The search covers 9 films that contain arsenic. The goal is an ionisation energy of 4.9 eV within 0.1 eV, calculated for each candidate in turn with PBE in VASP 6.6.1. The following table shows, for each candidate, the mean nearest-neighbour distance that earlier calculations report.

| candidate | crystal structure | film | mean nearest-neighbour distance (Å) |
|---|---|---|---|
| Al3In2Sb4As(11-20) | R3m | 8.9 Å | 2.67 |
| Al3Ga2Sb4As(11-20) | R3m | 4.3 Å | 2.58 |
| NaAlAsI(110) | Fmmm | 11.7 Å | 2.66 |
| Cd2AsBr(11-20) | P3m1 | 6.7 Å | 2.63 |
| In5Sb3As2(100) | I-4m2 | 9.2 Å | 2.75 |
| Ga3SbAsP(010) | Cm | 4.1 Å | 2.40 |
| AlAs(110) | zinc blende | 6.1 Å | 2.47 |
| Ga2In3As5(100) | I-4m2 | 6.4 Å | 2.58 |
| CaZn2As2(11-20) | P-3m1 | 8.4 Å | 2.59 |

Among films that contain arsenic, those with a larger mean nearest-neighbour distance mostly have a lower ionisation energy in earlier results, and this guides our choice. The first candidate is Cd2AsBr(11-20), and its ionisation energy comes out as 5.3 eV. Too high, so you choose In5Sb3As2(100), whose mean nearest-neighbour distance is larger at 2.75 Å. The calculation gives 4.6 eV. A straight line through the last two results puts the target at a mean nearest-neighbour distance of about 2.70 Å. Of the candidates left, Al3In2Sb4As(11-20) comes nearest with 2.67 Å, and it gives 4.8 eV. The value is close enough to 4.9 eV, so this crystal is the answer.